Finding the strain along [100] under uniaxial stress that gives AuSn4 (Ccce) a desired volume per atom

Suppose we need the volume per atom of AuSn4 (Ccce) to be 26.615 Å³, within 0.010 Å³. Calculations with SevenNet-l3i5 in SevenNet tell us which strain along [100] under uniaxial stress achieves this. Calculations are available only at the following settings: 0, +1.2, +2.4 and +3.6 %.

A first calculation at 0 % yields 26.333 Å³. With the result too low, we can rely on a simple physical fact: stretching a crystal usually gives it more volume. The setting that this suggests next is +1.2 %, and it gives 26.423 Å³. From a linear estimate based on the last two runs, the target should be reached near +3.8 %. The closest setting we can use is +3.6 %, and it yields 26.614 Å³. This is within the tolerance, so the search ends here after three runs.

Each run mentioned above appears in the table that follows, listed in the sequence in which it was made.

```
strain (%)	volume per atom (Å³)
0	26.333
1.2	26.423
3.6	26.614
```